For ZrInCu2 (Heusler), the pressure giving a change in volume per atom of -3.922 %, to within 0.200 %, was sought through a series of calculations with PBEsol in VASP. The available settings were limited to 2, 4, 6 and 8 GPa, and no runs were made at other values.

The first run, at 2 GPa, gave -1.450 %. At the outermost setting, the first run had returned a value above the target. The search continued on the one remaining side with 6 GPa, which gave -4.028 %. This lay within the tolerance, and no further settings were tried. An interpolation between the runs gave about 5.84 GPa as the setting for exactly -3.922 %.